## Selecting among crystals of space group P2_1/c by band gap

Among 13 crystals of space group P2_1/c, we seek one with a band gap of 2.34 eV, allowing a deviation of 0.10 eV. Each candidate is calculated separately with r2SCAN+rVV10, using VASP. For each candidate, the volume per atom is already available from earlier calculations and is collected in the table that follows.

```
candidate  volume per atom (Å³)
Pb3O4                      18.3
PdSe2                      22.0
ZnPb2H6                    14.5
ZrO2                       11.7
HfO2                       11.3
ZnH6C2                      9.0
SnHCl2                     24.4
AuCl3                      25.5
H2C4SN                     11.2
HCCl2                      16.7
GeSnSe2                    25.5
GeSnS3                     24.4
TiO2                        9.6
```

Earlier results for crystals of space group P2_1/c show that those with a larger volume per atom mostly have a smaller band gap, and this guided the choice of candidates. The search starts with HCCl2, whose band gap comes out at 5.54 eV. The result is too high. A crystal with a larger volume per atom is chosen next, namely AuCl3, with 25.5 Å³, and the calculation gives 1.38 eV. That result is too low, so the next candidate is a crystal with a smaller volume per atom: PdSe2, whose volume per atom is 22.0 Å³. It gives 0.44 eV. With PdSe2, the result moved the wrong way despite the rule of thumb, so other factors besides the volume per atom play a part. The search is continued. To bring the value up, the search turns to Pb3O4, which has a smaller volume per atom of 18.3 Å³. Its result is 2.38 eV. This crystal is therefore the one the search was looking for, found after four runs.